This experiment determines, with HSE06+D4 in the unnamed plane-wave code, the biaxial strain in the (0001) plane at which SiO2 (P3_121) has a minimum direct gap within 0.009 eV of 7.950 eV. Structural relaxation preceded these calculations and was done with LDA. The protocol allows calculations at 0, +1.2, +2.4 and +3.6 % and at no intermediate or further settings.

An initial run at 0 % returns 8.126 eV. The first run used an end setting of the range and its result was too high, so only settings on one side remain. The next is +1.2 %, which gives 8.070 eV. On a linear estimate the target lies at about +3.8 %. Of the settings available, +3.6 % is nearest. It gives 7.944 eV. The result agrees with the target of 7.950 eV to within the tolerance, so the search is complete after three runs.